# Screening crystals that contain copper by volume per atom

The aim is to find, among 14 crystals that contain copper, one whose volume per atom is 18.8 Å³ within 0.5 Å³. Candidates are done one at a time, with PBEsol+D3(BJ) in VASP. For all candidates the mean atomic mass is known in advance.

```
candidate	structure	mean atomic mass (u)
ZnCu	CsCl type	64
YCu	CsCl type	76
CuTe	Pmmn	96
CuO	Cccm	40
CuO	P4/nmm	40
TlCu2S2	I4/mmm	79
Al2Cu	I4/mmm	39
CuI	Cmcm	95
Cu2O	Pn-3m	48
CuO	P4_2/mmc	40
CdCu3	Cu3Au type	76
CuI	P4/nmm	95
Al2Cu	I4/mcm	39
Al2Cu	P4/mmm	39
```

The candidates are crystals that contain copper. In earlier results for such crystals, a higher mean atomic mass mostly went with a larger volume per atom. This rule guides the search. CuI (P4/nmm) goes first and gives 23.2 Å³. This is above the target. A candidate with a lower mean atomic mass is needed, and YCu (76 u) is chosen. It gives 19.1 Å³. This is the crystal sought. The search took two runs.